Identifying a crystal with a specified shear modulus among crystals that contain potassium

The task is to identify, among 14 crystals that contain potassium, one with a shear modulus of 25 GPa within 3 GPa. Calculations with MACE-MPA-0 in MACE are carried out for one candidate at a time.

The candidates and their formation energies, as known from earlier calculations, are summarised below.

```
candidate,structure,formation energy (eV/atom)
KZn4SbO3,P-6m2,-1.04
KCa4AsO3,P-6m2,-1.98
K3TaNb2O9,Cm,-2.67
CsKSnCl6,F-43m,-1.62
KBaNbSnO6,F-43m,-2.47
KLaHf2O6,Pmm2,-3.45
KYMgN2,P-4m2,-0.62
CsKSnH6O6,R3,-1.48
KNaTaNbO6,Pmmm,-2.69
KSrNb2O6,P4/mmm,-2.79
KBi2,cubic Laves,-0.28
K2Ca2SbAs,P4mm,-0.83
KHf2BiO6,P4/mmm,-2.77
KCrS2,R-3m,-0.94
```

The choice among the candidates draws on earlier results for crystals that contain potassium, in which those with a higher formation energy mostly have a lower shear modulus.

The first candidate is K3TaNb2O9, whose shear modulus comes out as 37 GPa.

The last result is too high, so a crystal with a higher formation energy was taken next: KBaNbSnO6, with a formation energy of -2.47 eV/atom. It gave 89 GPa.

The outcome for KBaNbSnO6 departs from the rule of thumb, as it moved away from the target. This shows that formation energy alone does not decide the matter. The search goes on. Since the value exceeds the target, the next candidate was chosen with a higher formation energy. This is KYMgN2, at -0.62 eV/atom, and the result was 21 GPa.

The last two results, taken on a straight line, point to a formation energy of approximately -0.73 eV/atom. This is best matched among the remaining crystals by K2Ca2SbAs, with -0.83 eV/atom. The result was 12 GPa.

The result for K2Ca2SbAs moved away from the target, contrary to the rule of thumb, which indicates that formation energy is not the only factor. The search continues. As the value is too low, the search moved to a lower formation energy, taking KZn4SbO3 (-1.04 eV/atom). The outcome was 25 GPa.

This identifies the crystal sought, and no further candidates need to be examined.